Using GPAW with LDA, the effective hole mass is calculated for one candidate at a time, to find which of 17 crystals that contain bismuth has a value of 5.209 mₑ, within 0.090 mₑ.

The following table shows the minimum direct gap of the candidates, which is known from earlier calculations.

| candidate | structure | minimum direct gap (eV) |
|---|---|---|
| BiBrO | P4/nmm | 2.2 |
| GaWBiO6 | P312 | 1.5 |
| Cs2InBiF6 | Fm-3m | 1.4 |
| GaBiO3 | P6_3/mmc | 1.7 |
| BiAsTeSe2 | R3m | 0.3 |
| K2LiBiCl6 | P4/mmm | 1.3 |
| BaLiBi | P6_3/mmc | 0.5 |
| RbBiS2 | R-3m | 1.6 |
| Sr2TaBiO6 | I4/m | 2.5 |
| ScNbCo2Bi2 | R3m | 1.1 |
| TiCoBi | half-Heusler | 1.7 |
| BiClO | P4/nmm | 2.9 |
| Cs2NaBiF6 | Fm-3m | 5.2 |
| LiBiSe2 | R-3m | 0.8 |
| HfPbBi2O6 | R3 | 2.3 |
| CsBiS2 | R-3m | 1.5 |
| Bi2O3 | Fd-3m | 2.6 |

Among crystals that contain bismuth, a larger minimum direct gap has mostly been found together with a larger effective hole mass in earlier results, so this helped decide which candidate to try next. Sr2TaBiO6 is calculated first, with a result of 0.448 mₑ. Since the result is below the target, a crystal with a larger minimum direct gap is chosen next. This is Cs2NaBiF6, whose minimum direct gap is 5.2 eV, and it gives 5.167 mₑ. With this value inside the tolerance, this crystal is the one that was looked for.